The question is: what biaxial strain in the (001) plane brings the mean nearest-neighbour distance of Ba2ScTaO6 (P4/mmm) to 2.151 Å, to within 0.002 Å? The calculations use PBE in the unnamed plane-wave code. For this question, the set of allowed settings is fixed: -3.6, -2.4, -1.2 and 0 %.

At −1.2 %, the first run gives 2.172 Å. At this point the result is too high. It is known that stretching a crystal usually moves its atoms apart. Applying this, the next setting is −2.4 %, and the run gives 2.161 Å. The linear estimate from the last two runs is about −3.5 %. At −3.6 %, the nearest available setting, the result is 2.151 Å. The result meets the target of 2.151 Å within the tolerance. The search stops here.